Target band gap among films that contain aluminium

Target: a band gap of 0.83 eV ± 0.05 eV, sought among 10 films that contain aluminium. Each candidate is a separate PBE calculation in GPAW 26.7.0. The table below lists the mean nearest-neighbour distance of each candidate, taken from earlier calculations.

```
candidate,crystal structure,film,mean nearest-neighbour distance (Å)
NbAl2Ni(100),I-4m2,7.6 Å,2.532
Al2Ru(110),I4/mmm,13.4 Å,2.574
Al3Ga(010),C2/m,8.8 Å,2.793
GaAlSb2(11-20),R3m,4.4 Å,2.639
GaAlAs2(11-20),R3m,10.2 Å,2.472
Ga3AlAs4(11-20),P3m1,10.1 Å,2.469
Al2AsP(010),Cm,7.9 Å,2.382
Al2SbAs(11-20),R3m,10.6 Å,2.522
AlIn5N6(10-10),P31m,10.5 Å,2.040
Al3Ni(111),Cu3Au type,11.1 Å,2.610
```

For films that contain aluminium, earlier results link a larger mean nearest-neighbour distance to a smaller band gap in most cases, so candidates were chosen with this in mind.

The first candidate is Ga3AlAs4(11-20), with a band gap of 1.26 eV. The value is above the target, so Al3Ni(111) is chosen for its larger mean nearest-neighbour distance of 2.610 Å. Its result is 0.00 eV. Taking the last two results as points on a straight line places the target at a mean nearest-neighbour distance near 2.517 Å. With 2.522 Å, Al2SbAs(11-20) is the nearest remaining candidate. It gives 0.56 eV. On a linear estimate the target corresponds to a mean nearest-neighbour distance of about 2.480 Å. Among those left, GaAlAs2(11-20) lies closest with 2.472 Å. Its result is 0.84 eV. As this is close enough to the target of 0.83 eV, no further crystals were examined.